We sought the strain along [100] under uniaxial stress at which the mean nearest-neighbour distance of SrMg2N2 (P4mm) reaches 2.1606 Å, within 0.0005 Å, using AM05 calculations in SIESTA. No setting other than -1.5, -1, -0.5 and 0 % is accessible to the calculations.

A first calculation at -0.5 % yielded 2.1637 Å. So far the result is too high. It is known that stretching a crystal usually moves its atoms apart. The search therefore moves to -1.5 %. There the value is 2.1573 Å. A straight line through the last two runs reaches the target at about -0.98 %. The nearest available setting is -1 %, which gave 2.1605 Å. This meets the tolerance. In total, the search required three runs.

The following table summarizes every run in the sequence in which it was carried out.

| strain (%) | mean nearest-neighbour distance (Å) |
|---|---|
| -0.5 | 2.1637 |
| -1.5 | 2.1573 |
| -1 | 2.1605 |